On the pressure required for a given lattice parameter a of HgCdTe2 (P3m1)

At what pressure does the lattice parameter a of HgCdTe2 (P3m1) reach 4.5643 Å, to within 0.0060 Å? This question is addressed here by calculations with MACE-MPA-0+D3(BJ) in MACE. The set of settings at which calculations were possible is limited to 0, 1, 2 and 4 GPa.

The starting point is 0 GPa, for which the calculation returns 4.6320 Å. Given that the present result is too high, and given that pressure usually shortens the lattice parameters, the appropriate next setting is 2 GPa. It gives 4.5645 Å. This value meets the target of 4.5643 Å within the tolerance, so no further runs are required.